Finding the pressure that gives Pd (fcc) a chosen density

We want the density of Pd (fcc) to come to 11.858 g/cm³, within 0.020 g/cm³, and ask which pressure achieves this. The answer comes from r2SCAN calculations in GPAW 26.7.0. The choice is restricted to 0, 1.5, 3, 4.5 and 6 GPa, since these are the only settings at which a run can be made.

Our first calculation is made at 0 GPa. It gives 11.771 g/cm³. So far the value is too low. Physics gives a clear hint here: pressure raises the density. Following that hint, we move to 1.5 GPa and obtain 11.865 g/cm³. The search is finished, since this value is close enough to 11.858 g/cm³. It took two runs. For exactly 11.858 g/cm³, interpolation between the runs suggests a setting of about 1.39 GPa.